Question: at which thickness of a film with (10-10) faces does the electron affinity of MgO (P6_3/mmc) reach 1.842 eV, within 0.004 eV? Calculations with HSE06 in VASP answer it. The crystal structures come from an earlier relaxation with PBE. Runs are available only at 9.1, 12.2, 15.2 and 18.3 Å.

The first run is at 9.1 Å. It gives 1.927 eV. The first run used the setting at the end of the range, and its value was too high. Only settings on one side remain. The next run uses 15.2 Å and gives 1.861 eV. The last step moved toward the target but stopped short. A run further on, at 18.3 Å, gives 1.845 eV. This is within the tolerance. The search ends.